Using GPAW 26.7.0 with PBE0@PBE, I determine at which thickness of a film with (110) faces the electron affinity of InP (zinc blende) is 3.79 eV, to within 0.04 eV. The crystal structures were relaxed beforehand with PBE. I can run the calculations only at the following settings: 4.2, 8.4, 12.6 and 16.9 Å.

Run 1 is at 12.6 Å. It gives 3.67 eV. The result falls short of the target. To see which way to move, I make a second run at 4.2 Å, which gives 3.01 eV. That was the wrong direction. Next I take 16.9 Å, on the other side, with a result of 3.78 eV. This is within the tolerance, so I stop here.

I list the complete sequence of runs below, in the order in which I performed them.

```
thickness (Å)	electron affinity (eV)
12.6	3.67
4.2	3.01
16.9	3.78
```